Pressure as a control on the mean nearest-neighbour distance of Hg3AsSe4I (P6_3mc)

We search for the pressure that brings the mean nearest-neighbour distance of Hg3AsSe4I (P6_3mc) to 2.5711 Å within 0.0010 Å, using PBEsol in VASP. Runs are available at 0, 1.5, 3 and 4.5 GPa and at no other setting.

A first calculation at 0 GPa gives 2.5802 Å. It is known that pressure usually brings the atoms closer together. As the present result is too high, the search continues with 1.5 GPa and finds 2.5718 Å. The value is close enough to the target, so the search concludes after two runs.